Sought: the strain along [001] under uniaxial stress at which Zn5Se2S3 (Cm) has a volume per atom of 21.603 Å³, within 0.020 Å³. Calculated with PBE in VASP 6.6.1. The available settings are limited to 0, +1, +2 and +3 %.

A first run at 0 % yields 21.496 Å³. The current value is too low. It is known that stretching a crystal usually gives it more volume. The next setting is therefore +2 %, giving 21.732 Å³. The last two runs, joined by a straight line, put the target at about +0.9 %. The run at +1 %, nearest available, gives 21.612 Å³. This is within the tolerance. The search is complete after three runs.

The following table collects the runs in the sequence in which they were performed.

```
strain (%)  volume per atom (Å³)
0                         21.496
2                         21.732
1                         21.612
```